This section asks which of 11 crystals of space group C2/m reaches a minimum direct gap of 0.962 eV, to within 0.200 eV. Candidates are calculated one by one with revPBE+D3(BJ) in CP2K 2026.2.

The volume per atom of each candidate is known from earlier calculations. The following table lists these values.

```
candidate  volume per atom (Å³)
Zn3CdF8                  13.030
AlCl3                    21.454
As2S3                    19.357
InS                      22.500
SbSeS                    23.509
Li2AlGaO4                 8.340
Mg3CdF8                  12.617
Sr2CN2Cl2                21.405
In2Ge2O7                 13.328
MgSiO3                   10.106
Al2O3                     9.309
```

The choice of candidates rests on earlier results for crystals of space group C2/m. In these, the minimum direct gap is mostly smaller where the volume per atom is larger.

Beginning with Al2O3, the calculated minimum direct gap is 5.128 eV.

The result is above the target. The next candidate, Sr2CN2Cl2, has a larger volume per atom of 21.405 Å³ and gives 4.896 eV.

Since the result lies above the target, a crystal with a larger volume per atom is taken next: SbSeS, at 23.509 Å³, which gives 0.769 eV.

This value is within the tolerance. The search thus ends after three runs with this crystal.